**Biaxial strain in the (110) plane required for a target mean nearest-neighbour distance in Li6MgCl8 (Fm-3m)**

For Li6MgCl8 (Fm-3m), runs with LDA in GPAW were used to locate the biaxial strain in the (110) plane that gives a mean nearest-neighbour distance of 2.464 Å ± 0.002 Å. Calculations are available only at the following settings: -2.25, -1.5, -0.75 and 0 %.

A first calculation at 0 % gives 2.476 Å. As stretching a crystal usually moves its atoms apart, and the value obtained so far was too high, the search continued with -1.5 %. The result was 2.451 Å. A straight line through the last two runs reaches the target at about -0.72 %. The nearest available setting is -0.75 %, which gives 2.464 Å. This is within the tolerance, and the search ends here.